At which share of Ru replaced by Al does the lattice parameter a of LaRu2 (cubic Laves) reach 7.96 Å, to within 0.02 Å? Calculations with PET-OMat-S in UPET can answer that. Not every setting is open to calculation. Runs can be carried out at 0, 25, 75 and 100 % only.

At 0 %, the starting point, the result is 7.70 Å. With the first run at a limit of the range and its value too low, the remaining candidates all lie on one side. Trying 25 % next gives 7.75 Å. Heading the right way but not yet there, the next calculation goes on to 75 %. It returns 7.95 Å. This lands close enough to the target of 7.96 Å, and the search stops there.